The aim is to find the biaxial strain in its plane at which the minimum direct gap of MoO3 (single layer) reaches 2.63 eV, within 0.02 eV. Calculations with PBEsol in VASP are used to answer this. Runs can be carried out at 0, +0.75, +1.5 and +3 %, and at no other settings.

A first calculation is made at 0 % and gives 2.53 eV. Because the opening run at the extreme end of the range already produced a value below the target, the search could move in one direction only. At +1.5 % the result was 2.75 eV. A linear estimate based on the last two results gives about +0.68 %. At +0.75 %, the nearest available setting, the value is 2.64 eV. That value is acceptable, and the search is complete.

The following table collects every run described in this article, arranged in the sequence in which it was performed.

| strain (%) | minimum direct gap (eV) |
|---|---|
| 0 | 2.53 |
| 1.5 | 2.75 |
| 0.75 | 2.64 |